## Screening of crystals of four elements for a target effective electron mass

Which of 14 crystals of four elements has an effective electron mass of 0.77 mₑ, within 0.03 mₑ, is examined here with PBE in SIESTA, the effective electron mass being calculated for one candidate at a time.

The minimum direct gap of each candidate, known from earlier calculations, is listed in the following table.

| candidate | minimum direct gap (eV) |
|---|---|
| NaLiP2F12 (R-3m) | 6.904 |
| K2TaNbO6 (P4mm) | 2.337 |
| Li2AlAgN2 (Pmn2_1) | 0.400 |
| Mg2Cd2HgSe5 (P3m1) | 0.504 |
| Al2Ga2GeO8 (C2/m) | 2.718 |
| ZrHf2Pb3O9 (Cmm2) | 2.498 |
| Sc2SnPbO6 (R-3) | 3.014 |
| Li2Mg2Pb2O5 (P-3m1) | 0.740 |
| Sr3HfSn2O9 (P4/mmm) | 1.593 |
| CsScMo2O8 (P-3m1) | 3.538 |
| SrScGaO4 (I4mm) | 3.459 |
| AlGa2B3N6 (P3m1) | 2.813 |
| NaNbSO2 (P4/mmm) | 0.859 |
| Sc4InB2N7 (Cm) | 0.892 |

Earlier results for crystals of four elements show that those with a larger minimum direct gap mostly have a larger effective electron mass. This trend was used to guide the choice of candidates.

For Sc2SnPbO6, the first crystal calculated, the effective electron mass comes out as 0.96 mₑ. To lower the result, a crystal with a smaller minimum direct gap is selected: K2TaNbO6 (2.337 eV). Its calculation yields 0.41 mₑ. A straight line through the last two results places the target at a minimum direct gap of about 2.780 eV. Of the remaining candidates, AlGa2B3N6 comes nearest (2.813 eV) and gives 0.61 mₑ. After three runs, the search was concluded without a match. A minimum direct gap between 2.813 eV and 3.014 eV is indicated for the sought crystal by the guiding rule and the data collected, but no untried candidate lies within that range. The nearest result was that of AlGa2B3N6, 0.61 mₑ.